# Finding the strain along [001] under uniaxial stress that gives MgZnCd2O4 (Pm) a prescribed mean nearest-neighbour distance

For MgZnCd2O4 (Pm), the mean nearest-neighbour distance depends on the strain along [001] under uniaxial stress. The aim is to find the setting that gives 2.0226 Å within a tolerance of 0.0004 Å, and PBEsol calculations in VASP are used for this. The settings at which a calculation may be performed are restricted to 0, +1, +2 and +3 %.

The search is begun at +2 %, where 2.0281 Å is found.

It is known that stretching a crystal usually moves its atoms apart. With the current value too high, the setting is therefore moved to +1 %, and 2.0255 Å is obtained.

From a linear estimate based on the last two results, the target should be reached near -0.1 %. The run is therefore made at 0 %, the closest setting available, and 2.0228 Å is obtained.

The result agrees with the target within the tolerance, so the search is stopped after three runs.